Calculations with PBEsol in the unnamed code are performed on one candidate at a time to find which of 16 crystals that contain oxygen has an electronic permittivity of 3.5, within 0.1. For each candidate, the band gap obtained in earlier calculations is given in the table below.

| candidate | structure | band gap (eV) |
|---|---|---|
| LuAlO3 | R-3c | 5.08 |
| ZnAlGaO4 | R3m | 1.90 |
| CaCdC2O6 | R-3 | 3.58 |
| Ta2O5 | Pmmn | 2.27 |
| YNbO4 | I4_1/a | 3.85 |
| SiPbO3 | cubic perovskite | 1.57 |
| LuBO3 | R-3c | 4.99 |
| TiSn3O8 | Immm | 1.88 |
| Cs2BiSbO4 | C2 | 2.26 |
| K2TaNbO6 | P4/mmm | 1.58 |
| HfSnO4 | I4_1/a | 3.05 |
| MgAlGaO4 | Cm | 3.13 |
| AlAgO2 | P6_3/mmc | 1.54 |
| RbKNb2O6 | I4mm | 1.55 |
| SrTiO3 | I4/mcm | 1.97 |
| ThZrTiO6 | Cm | 3.28 |

Among crystals that contain oxygen, a larger band gap has been found in earlier results to go mostly with a lower electronic permittivity, and the selection was guided accordingly. For ThZrTiO6, the first crystal calculated, the electronic permittivity comes out as 5.0. To lower the result, a crystal with a larger band gap is selected: LuBO3 (4.99 eV). Its calculation yields 3.5. This crystal is therefore the one that was sought, and the search was concluded after two runs.